We search 12 crystals that contain zirconium for a maximum zone-centre phonon frequency without LO shift of 245.2 cm⁻¹, within 30.0 cm⁻¹, running LDA in CP2K for one candidate at a time.

We start from the mean nearest-neighbour distance of each candidate, known from earlier calculations:

| candidate | structure | mean nearest-neighbour distance (Å) |
|---|---|---|
| PbZrO3 | cubic perovskite | 2.223 |
| ZrZn3 | Cu3Au type | 2.801 |
| ZrTiCo2P2 | P-4m2 | 2.360 |
| ZrS2 | CdI2 type | 2.528 |
| ZrSnSe2S2 | P2/m | 2.592 |
| ZrCoP | half-Heusler | 2.424 |
| ZrCd2 | cubic Laves | 2.936 |
| ZrTiSi2 | P2_1/m | 2.510 |
| ZrAlB4 | Pmmm | 1.963 |
| ZrMoS4 | P-6m2 | 2.463 |
| ZrCo2Si2 | I4/mmm | 2.330 |
| ZrTiGe2O6 | P4mm | 1.963 |

Earlier results for crystals that contain zirconium show that those with a larger mean nearest-neighbour distance mostly have a lower maximum zone-centre phonon frequency without LO shift. We use this to guide the choice.

Candidate one: ZrCo2Si2. Result: 520.9 cm⁻¹.

The value is above the target. A larger mean nearest-neighbour distance is therefore sought, and ZrSnSe2S2 (2.592 Å) is calculated next, giving 309.3 cm⁻¹.

The last value is too high. A larger mean nearest-neighbour distance points to ZrZn3, at 2.801 Å, which gives 230.6 cm⁻¹.

This crystal meets the target, and the search ends after three runs.